This section searches 14 selenium vacancies in crystals that contain sulfur for a defect formation energy of 2.918 eV, with a tolerance of 0.080 eV. The calculations use PBE+D3(BJ) in VASP and proceed candidate by candidate.

For each candidate, the maximum shift of a host atom is already known from previous calculations. The table below shows these values.

\begin{tabular}{lrrr}
\hline
candidate & crystal structure & defect & max. shift of a host atom (Å) \\
\hline
WMoSeS3 & P3m1 & Se vacancy (next to 3 W), cell of 35 atoms & 0.07 \\
NbSeS & P-6m2 & Se vacancy, cell of 23 atoms & 0.32 \\
W2SeS3 & P3m1 & Se vacancy, cell of 23 atoms & 0.08 \\
Mo2SeS3 & P3m1 & Se vacancy, cell of 23 atoms & 0.06 \\
TaSeS & P3m1 & Se vacancy (site 1 of 4), cell of 35 atoms & 0.55 \\
ZrSnSeS3 & P3m1 & Se vacancy, cell of 23 atoms & 0.06 \\
Pt2TeSe2S & Pm & Se vacancy (site 1 of 2), cell of 23 atoms & 0.15 \\
Mo2Se3S & P-6m2 & Se vacancy (site 1 of 3), cell of 35 atoms & 0.04 \\
Hf2TeSe2S & P3m1 & Se vacancy (site 2 of 2), cell of 23 atoms & 0.05 \\
PtSnSe2S2 & P3m1 & Se vacancy (next to 3 Sn), cell of 23 atoms & 1.31 \\
Sn4Se3S5 & Pm & Se vacancy (site 1 of 3), cell of 23 atoms & 0.62 \\
TaMoSe3S & P3m1 & Se vacancy (site 1 of 3), cell of 23 atoms & 0.05 \\
In4Se3S & P3m1 & Se vacancy (site 1 of 3), cell of 31 atoms & 0.27 \\
Pt2Se3S & P3m1 & Se vacancy (site 2 of 3), cell of 23 atoms & 0.05 \\
\hline
\end{tabular}

Among selenium vacancies in crystals that contain sulfur, a larger maximum shift of a host atom has in earlier results mostly gone together with a lower defect formation energy. The search draws on this tendency.

Starting with the Se vacancy in Mo2SeS3, we obtain 2.741 eV. Since the value is too low, the next candidate should have a smaller maximum shift of a host atom. For the Se vacancy in Mo2Se3S (0.04 Å), the result is 2.929 eV. With this result the target is met within the tolerance. This crystal is the answer, and the search took two runs.